Locating a prescribed electron affinity among films that contain sulfur

Of 9 films that contain sulfur, one with an electron affinity of 3.55 eV, within 0.04 eV, is sought. Each candidate is calculated in turn with LDA in SIESTA 5.4.2. The crystal structures were relaxed beforehand with PBEsol. The table lists the band gap of each candidate as obtained in earlier calculations.

| candidate | crystal structure | film | band gap (eV) |
|---|---|---|---|
| Sn5Se4S(11-20) | R-3m | 4.2 Å | 1.16 |
| Mg2TeS(11-20) | P3m1 | 6.4 Å | 2.63 |
| Zn4CdS5(11-20) | R3m | 5.8 Å | 2.64 |
| LiNbS3(11-20) | R-3 | 6.1 Å | 0.85 |
| BiS2(001) | C2/m | 22.0 Å | 0.94 |
| PtTeS(11-20) | P3m1 | 3.8 Å | 0.72 |
| GaCuS2(11-20) | P3m1 | 3.7 Å | 2.25 |
| CdHgTeS(11-20) | R3m | 8.7 Å | 1.11 |
| Zn2SeS(010) | Cm | 9.7 Å | 2.46 |

Earlier results for films that contain sulfur show that those with a larger band gap mostly have a smaller electron affinity. This guides the choice among the candidates.

For BiS2(001), the first candidate, the electron affinity is 4.04 eV.

Too high. Next candidate, larger in band gap: CdHgTeS(11-20) (1.11 eV), with 4.48 eV.

Against the rule of thumb, CdHgTeS(11-20) moved the result away from the target. Band gap alone does not decide, and the search goes on. Since the last result is too high, the next candidate has a larger band gap: GaCuS2(11-20), at 2.25 eV, giving 3.57 eV.

3.57 eV for GaCuS2(11-20) is within the tolerance. Search finished after three runs.